At what pressure does the volume per atom of GaIn2BN4 (Cm) reach 12.13 Å³, within 0.03 Å³? Calculations with PBE in SIESTA 5.4.2 answer this. Each run must use one of the listed settings. These are 0, 2, 4 and 6 GPa.

First try: 0 GPa. This gives 12.49 Å³. We know that pressure lowers the volume per atom. The current value is too high. This points to 2 GPa as the next setting. The result is 12.31 Å³. The linear estimate from the last two runs is 4.0 GPa. Nearest to that is 4 GPa, which gives 12.13 Å³. The result matches 12.13 Å³ within the tolerance. We stop here.